Which pressure brings the mean nearest-neighbour distance of ZrTiO4 (R-3m) to 2.0778 Å within 0.0020 Å? PET-OMat-S runs in UPET 0.3.1 decide it. Settings other than 0, 5, 10 and 20 GPa cannot be run.

First run at 0 GPa: 2.0898 Å. Value too high. Because pressure usually brings the atoms closer together, the search moves to 5 GPa. Result: 2.0780 Å. This is within tolerance, and the search ends after two runs.